# Adjustment of biaxial strain in the (0001) plane to set the minimum direct gap of Sc2GaInO6 (R3)

Problem: find the biaxial strain in the (0001) plane at which the minimum direct gap of Sc2GaInO6 (R3) reaches 3.04 eV within 0.01 eV. The minimum direct gap is calculated with PW91 in VASP 6.6.1. Only the settings 0, +0.5, +1 and +1.5 % can be computed.

The first run, at +1.5 %, gives 2.99 eV.

An extreme setting was used first and gave a value below the target. The search is thus confined to the settings on the opposite side, of which +0.5 % is taken next. It yields 3.07 eV.

Assuming a straight line through the last two results, the target lies near +0.87 %. The run is made at the closest available setting, +1 %, and gives 3.03 eV.

The deviation from 3.04 eV is within the tolerance. The search is complete after three runs.